This study addressed the biaxial strain in the (0001) plane required for a minimum direct gap of 2.23 eV in CdCN2 (R-3m), within 0.01 eV. The minimum direct gap was calculated with rev-vdW-DF2 using CP2K. Only the settings -1, -0.5, 0, +0.5 and +1 % were available for the calculations.

At 0 %, the initial run resulted in 2.25 eV. The first value was too high. To find the direction of change, a run at -1 % was added, yielding 2.31 eV. Drawing a straight line through the last two points gave an estimate of about +0.33 %. The nearest available setting was +0.5 %, which gave 2.23 eV. With this value within the tolerance, the search ended.